We now ask which of 12 films that contain indium has a band gap of 1.7 eV, within 0.1 eV. The band gap is calculated with PBEsol in VASP 6.6.1, one candidate at a time. Earlier calculations provide the mean nearest-neighbour distance of every candidate, which we collect here.

```
candidate,crystal structure,film,mean nearest-neighbour distance (Å)
Al7In2(311),–,"11 Å, In at the surface",2.8293
Ti2InN3(10-10),P-3m1,5.3 Å,1.8782
Sc2InNiCu(100),–,"7 Å, Cu at the surface",2.5538
In2Pt(111),antifluorite,7.3 Å,2.7486
Sc3InN4(11-20),R-3m,8.0 Å,2.1420
GaInO3(10-11),R-3,8.6 Å,1.9231
AlGaInBiSb4(100),I-4,12.8 Å,2.6969
GaIn2Sb3(11-20),P3m1,4.5 Å,2.7008
AlIn2As3(100),I-4m2,6.3 Å,2.5507
In5Sb3P2(100),–,"14 Å, P at the surface",2.8172
In2SiSnO7(010),Cm,4.4 Å,1.8488
InAg2IN2(100),I-4m2,8.5 Å,2.2759
```

For films that contain indium, earlier results suggest a simple trend: the mean nearest-neighbour distance and the band gap tend to move in opposite directions, so a larger mean nearest-neighbour distance mostly means a smaller band gap. We let this trend guide the search. The calculation for Sc2InNiCu(100) comes first and gives 0.0 eV. We are below the target, and a crystal with a smaller mean nearest-neighbour distance comes next: In2SiSnO7(010), at 1.8488 Å. Its result is 1.7 eV. This crystal is the one we were looking for, so the search ends here.